The ionisation energy of BiSbTe3 (single layer) versus the biaxial strain in its plane, and where it meets the target

The question is at which biaxial strain in its plane the ionisation energy of BiSbTe3 (single layer) reaches 5.179 eV, within 0.008 eV. I answered it with calculations using PBEsol+D3 in GPAW 26.7.0. The available runs are at 0, +0.8, +1.6 and +2.4 %, and computing at any other setting was not possible.

Starting at 0 %, the result is 5.066 eV. With the first run at the end of the range already too low, the search could only move one way. Running +0.8 % gave 5.120 eV. The last two results, joined by a straight line, hit the target at roughly +1.67 %. So next is +1.6 %, giving 5.178 eV. That matches 5.179 eV within tolerance, so the search is done.